# Mean nearest-neighbour distance of Cu4AuPd3 (Pmm2) as a function of strain along [001] under uniaxial stress

We asked at which strain along [001] under uniaxial stress the mean nearest-neighbour distance of Cu4AuPd3 (Pmm2) reaches 2.5883 Å, to within 0.0030 Å, and answered this with PET-OMat-S calculations in UPET 0.3.1. The setting can take only the values -3, -2, -1 and 0 %, and no other values were available for the calculations.

We started at 0 %, which gives 2.6223 Å. Our value is too high. We know that stretching a crystal usually moves its atoms apart, so the next setting to try is -2 %, and it yields 2.5863 Å. This value is close enough to the target of 2.5883 Å, and no further runs are needed.